Question: at what strain along [110] under uniaxial stress does the volume per atom of Hf2TiSiO8 (I-4m2) reach 11.38 Å³, within 0.01 Å³? I answered this with PBEsol calculations in ABINIT 10.8.3. Only -2.4, -1.2, 0, +1.2 and +2.4 % can be run, and nothing in between.

I began at 0 % and got 11.31 Å³.

The last value is too low, and stretching a crystal usually gives it more volume. The next setting is therefore +2.4 %, with a result of 11.38 Å³. The target was 11.38 Å³, and this result is within the tolerance, which ends the search.